Among 13 crystals that contain zinc, a crystal is sought whose electronic permittivity equals 5.70, within 0.10. Each candidate is calculated in turn with PBEsol in the unnamed code. Known from earlier calculations, the minimum direct gap of the candidates is as follows.

| candidate | structure | minimum direct gap (eV) |
|---|---|---|
| CdZnS2 | P-4m2 | 1.377 |
| KZnF3 | cubic perovskite | 5.523 |
| Zn2SeS | Pmn2_1 | 1.528 |
| Zn8Se3S5 | P3m1 | 1.423 |
| Mg2Zn3SeS4 | R3m | 1.665 |
| ZnO2 | Pa-3 | 2.358 |
| CaZnC2O6 | R-3 | 4.993 |
| TiZn2GeO6 | R3 | 2.939 |
| Mg3Zn3Se2S4 | P3m1 | 1.700 |
| TiZnN2 | P3m1 | 1.380 |
| ZrZnO3 | R-3 | 3.971 |
| ZnAlNO | Pmc2_1 | 2.320 |
| Zn2SeS | P-4m2 | 1.553 |

Guided by earlier results for crystals that contain zinc, in which a larger minimum direct gap mostly came with a lower electronic permittivity, the search picks its candidates accordingly.

First in line is TiZnN2. Its calculated electronic permittivity is 12.26. Too high a result leads to KZnF3, a candidate with a larger minimum direct gap (5.523 eV). The calculation gives 2.43. According to a linear estimate from the last two results, the target corresponds to a minimum direct gap of about 4.145 eV. The nearest remaining candidate is ZrZnO3, at 3.971 eV, which yields 4.99. This is too low, so a crystal with a smaller minimum direct gap comes next: TiZn2GeO6, whose minimum direct gap is 2.939 eV. It gives 5.66. The result matches the target of 5.70 within the tolerance, so this is the crystal that was looked for.